Calculations with MACE-MPA-0, done in MACE 0.3.16, are used to find the biaxial strain in the (100) plane at which the density of BaFeCoAs2 (I-4m2) comes to 6.664 g/cm³, within a tolerance of 0.020 g/cm³. For reference, the available settings are -2.4, -1.2, 0, +1.2 and +2.4 %, and no others.

We begin at +2.4 %, which gives 6.577 g/cm³. The value so far is too low. Since stretching a crystal usually lowers its density, the next run moves to 0 %, which gives 6.752 g/cm³.

The last two points define a straight line that meets the target at about +1.2 %. At +1.2 %, the closest available setting, the value is 6.662 g/cm³. This lies within the tolerance, so the search ends after three runs.